The lattice parameter c of crystals of space group P4/m that contain carbon: a screening for a specified value

The question is which of 12 crystals of space group P4/m that contain carbon has a lattice parameter c of 3.41 Å, within 0.02 Å. The lattice parameter c is calculated for one candidate at a time with PBEsol in VASP 6.6.1.

The table below gives the known mean atomic mass of every candidate.

\begin{tabular}{lr}
\hline
candidate & mean atomic mass (u) \\
\hline
SrHfB4C4 & 36 \\
CaHfB4C4 & 31 \\
SrTiB4C4 & 23 \\
LaNdB4C4 & 37 \\
SrZrB4C4 & 27 \\
CaMnB4C4 & 19 \\
LaScB4C4 & 28 \\
CaTiB4C4 & 18 \\
CaTaB4C4 & 31 \\
LaYB4C4 & 32 \\
LaLuB4C4 & 41 \\
CaZrB4C4 & 22 \\
\hline
\end{tabular}

For crystals of space group P4/m that contain carbon, the lattice parameter c is mostly larger where the mean atomic mass is higher, according to earlier results. This relation informs the selection.

The first crystal taken up is CaTiB4C4, and its lattice parameter c is found to be 3.25 Å. Because the result lies below the target, the choice falls on a crystal with a higher mean atomic mass, namely SrTiB4C4 (23 u). The calculated value is 3.42 Å. The calculation for SrTiB4C4 gives 3.42 Å, which meets the target of 3.41 Å. In total, two runs were required.